The question is which of 10 crystals of space group C2/m that contain oxygen has a shear modulus of 37.01 GPa, within 2.00 GPa. I calculate the shear modulus with SevenNet-0 in SevenNet, one candidate at a time.

We already have the formation energy for every candidate from earlier calculations. They are:

| candidate | formation energy (eV/atom) |
|---|---|
| Al4GeO8 | -2.7360 |
| Bi4PIO4 | -0.8653 |
| Sr2ZrNbO6 | -3.0044 |
| Bi4SbIO4 | -0.8369 |
| AlIn2Cu3O6 | -1.4427 |
| Bi4AsIO4 | -0.8705 |
| HfRuSn2O6 | -1.7278 |
| Cs2AgAuO2 | -0.8459 |
| Zn4SiSnO8 | -1.7088 |
| MgTiO3 | -2.9491 |

I let earlier results for crystals of space group C2/m that contain oxygen guide the choice. In those, the shear modulus is mostly lower where the formation energy is higher. For MgTiO3, the first candidate, the shear modulus comes out at 49.34 GPa. Too high, so I move to a higher formation energy. Al4GeO8 has -2.7360 eV/atom and comes out at 88.22 GPa. The result for Al4GeO8 moves away from the target, against the rule of thumb, so the formation energy is not all that counts. Since the result lies above the target, I pick Bi4SbIO4, whose formation energy is higher at -0.8369 eV/atom. It gives 18.48 GPa. Going by a straight line through the last two results, the target lies near a formation energy of -1.3415 eV/atom. The closest remaining candidate is AlIn2Cu3O6, at -1.4427 eV/atom, which gives 36.55 GPa. This lies within the tolerance, so the search ends with this crystal after four runs.